At which pressure does the minimum direct gap of AgI (rock salt) come to 2.57 eV, within 0.01 eV? This is determined by calculations with PBEsol in the unnamed plane-wave code. No settings other than -2, -1, 0, 0.3, 0.7, 1.5, 3 and 5 GPa can be run.

The initial calculation is made at 0 GPa and returns 2.48 eV. The result lies below the target. A second run at 0.7 GPa is made to find the direction and yields 2.54 eV.

Correct direction, insufficient step. Continuing to 1.5 GPa gives 2.61 eV. Neither 0.7 GPa nor 1.5 GPa gives a result within tolerance, although the target of 2.57 eV lies between them and no setting exists in between. The better of the two is 0.7 GPa, at 2.54 eV. A linear estimate places the target at approximately 1.04 GPa.

The table below lists all runs described above, in the order in which they were made.

<table>
<tr><th>pressure (GPa)</th><th>minimum direct gap (eV)</th></tr>
<tr><td>0</td><td>2.48</td></tr>
<tr><td>0.7</td><td>2.54</td></tr>
<tr><td>1.5</td><td>2.61</td></tr>
</table>